For ZnCdTeSe (Pmm2), we want the biaxial strain in the (001) plane at which its mean nearest-neighbour distance equals 2.579 Å within 0.001 Å. Runs with PBEsol in VASP 6.6.1 settle this. The settings available for the runs were 0, +1, +2 and +3 %, and no others.

We start at +1 %, which gives 2.571 Å. The value so far is too low. Since stretching a crystal usually moves its atoms apart, the next setting should lie on the side that corrects this, so we try +3 %, which gives 2.586 Å. A straight line through the last two runs reaches the target at about +2.1 %. The nearest available setting is +2 %, which gives 2.579 Å. With this result inside the tolerance, we can stop the search.